## Finding the shear strain between [110] and [001] that gives Mg2FeH6 (Fm-3m) a target mean nearest-neighbour distance

Which shear strain between [110] and [001] brings the mean nearest-neighbour distance of Mg2FeH6 (Fm-3m) to 1.696 Å, within 0.001 Å? The answer is sought with PBEsol in VASP. Calculations are available only at the following settings: 0, +2.25, +4.5 and +6.75 %.

We start at 0 % and obtain 1.705 Å. Starting at an extreme setting gave a value above the target. The remaining candidates therefore all lie on one side, and +2.25 % is tried next. The result is 1.700 Å.

Drawing a straight line through the last two results puts the target near +4.0 %. At the nearest setting, +4.5 %, the result is 1.696 Å. With this value inside the tolerance, no further runs are needed.

The runs described above are gathered here, with the earliest first.

| strain (%) | mean nearest-neighbour distance (Å) |
|---|---|
| 0 | 1.705 |
| 2.25 | 1.700 |
| 4.5 | 1.696 |